The task is to find, among 8 crystals of space group Pm that contain oxygen, a crystal with a maximum zone-centre phonon frequency without LO shift of 860.00 cm⁻¹, to within 50.00 cm⁻¹. Each candidate is calculated separately with rVV10 in the unnamed plane-wave code. We start from values found in earlier calculations. The following table gives the mean nearest-neighbour distance for each candidate.

| candidate | mean nearest-neighbour distance (Å) |
|---|---|
| Na2C2SN2O | 1.547 |
| Cu2C2SN2O | 1.421 |
| CdHg3O4 | 2.094 |
| HfTiO6 | 1.805 |
| Ag2C2SN2O | 1.485 |
| WMoO6 | 1.791 |
| WMo3O12 | 1.784 |
| Au2C2SN2O | 1.464 |

In earlier results for crystals of space group Pm that contain oxygen, crystals with a larger mean nearest-neighbour distance mostly show a lower maximum zone-centre phonon frequency without LO shift. The choice of candidate follows this trend.

The first candidate is WMoO6, which gives 1001.34 cm⁻¹.

That is too high, so next we pick a crystal with a larger mean nearest-neighbour distance: HfTiO6, at 1.805 Å. It gives 918.23 cm⁻¹.

The value is above the target. We therefore choose CdHg3O4, which has a larger mean nearest-neighbour distance of 2.094 Å, and obtain 525.57 cm⁻¹.

Let us take stock. The results so far, combined with the rule that guided our choices, say that the crystal we seek should have a mean nearest-neighbour distance between 1.805 Å and 2.094 Å. Checking the list of untried candidates, we find none in this range. The search therefore ends without a find. For comparison, the closest value seen across three runs was 918.23 cm⁻¹, for HfTiO6.